## Determination of the pressure at which BaS (rock salt) attains a prescribed density

This problem asks for the pressure that brings the density of BaS (rock salt) to 4.36 g/cm³, within 0.01 g/cm³. Each run is a PBE calculation in Quantum ESPRESSO. Only the settings 0, 0.5, 1 and 1.5 GPa are available for the runs.

The initial calculation at 0 GPa yields 4.21 g/cm³.

It is known that pressure raises the density. As the value so far is too low, the next setting lies on the side this indicates, and the run at 0.5 GPa gives 4.26 g/cm³.

The straight line through the two most recent results meets the target at roughly 1.50 GPa. At 1.5 GPa, the nearest setting available, the result is 4.36 g/cm³.

This lies within the tolerance of the target value, and no further runs are needed.